## Searching among crystals of space group I4/mcm that contain sulfur for a given density

Among 8 crystals of space group I4/mcm that contain sulfur, one is sought whose density equals 6.67 g/cm³ to within 0.20 g/cm³. Candidates are calculated one by one with PBE in the unnamed plane-wave code.

The candidates and their known mean atomic masses are listed here.

```
candidate  mean atomic mass (u)
TaInS3                     78.4
Ti5Si2S                    40.9
Mg2S                       26.9
Mg4S                       25.9
Be2S                       16.7
MgS                        28.2
Hf5S3                     123.6
TeS2                       63.9
```

For crystals of space group I4/mcm that contain sulfur, earlier results indicate that the density is mostly higher where the mean atomic mass is higher. This serves as a guide.

Be2S is calculated first and gives a density of 2.48 g/cm³.

To raise the value, a candidate with a higher mean atomic mass is taken: TeS2, at 63.9 u. The result is 4.87 g/cm³.

The result falls short of the target. The next candidate should have a higher mean atomic mass, and TaInS3, at 78.4 u, is chosen. It yields 5.99 g/cm³.

Since the value is too low, the search moves to a higher mean atomic mass. Hf5S3, with 123.6 u, gives 11.75 g/cm³.

The search yields no result. By the rule of the search and the values obtained so far, the required mean atomic mass is between 78.4 u and 123.6 u. The candidates not yet tried all fall outside this range. The closest value, 5.99 g/cm³, belongs to TaInS3.